The aim is to find the biaxial strain in the (11-20) plane at which LaAlO3 (R-3c) has a mean nearest-neighbour distance of 2.047 Å, within 0.001 Å. Each run is a PET-OMat-S calculation in UPET 0.3.1. Only the settings 0, +1, +2 and +3 % are available for runs.

A first calculation at 0 % yields 2.035 Å. The search moves to +1 %, because the value is too low and stretching a crystal usually moves its atoms apart. At +1 % the result is 2.041 Å.

A straight line through the last two runs reaches the target at about +2.0 %. The nearest available setting is +2 %, which gives 2.047 Å. This is within the tolerance, and the search ends after three runs.